Search over share of N replaced by As for a target longitudinal speed of sound of InN (zinc blende)

For InN (zinc blende), the share of N replaced by As is varied until the longitudinal speed of sound is within 0.05 km/s of 4.29 km/s. All runs use PBEsol in VASP 6.6.1. Calculations are available only at 0, 25, 50, 75 and 100 %.

At 25 %, the first calculation yields 4.81 km/s.

The result is too high. A second point at 75 % is needed to establish the direction. It gives 4.14 km/s.

Between 25 % and 75 % lies the target. The intermediate setting 50 % gives 4.37 km/s.

Between 50 % and 75 %, which are neighbours in the set of settings, the result crosses 4.29 km/s without coming within the tolerance. Closest: 50 %, 4.37 km/s. Estimated position of 4.29 km/s by linear interpolation: about 59 %.